**Which strain along [0001] under uniaxial stress gives LaLuO3 (P3m1) the wanted density**

The task is to find the strain along [0001] under uniaxial stress at which LaLuO3 (P3m1) has a density of 8.260 g/cm³, to within 0.009 g/cm³. The calculations use r2SCAN in VASP 6.6.1. The choice of settings is limited to -1, 0, +1 and +2 %.

The search begins at +1 %, with a result of 8.188 g/cm³. It is known that stretching a crystal usually lowers its density. The value so far is too low, so the next run uses -1 %, with a result of 8.276 g/cm³. The results at -1 % and +1 % lie on either side of the target. The run at 0 %, between them, yields 8.232 g/cm³. Both neighbouring settings, -1 % and 0 %, miss the tolerance, although the target of 8.260 g/cm³ lies between their results. The search therefore reports -1 % as the closest, with 8.276 g/cm³. Interpolating linearly between the two results gives an estimate of about -0.6 %.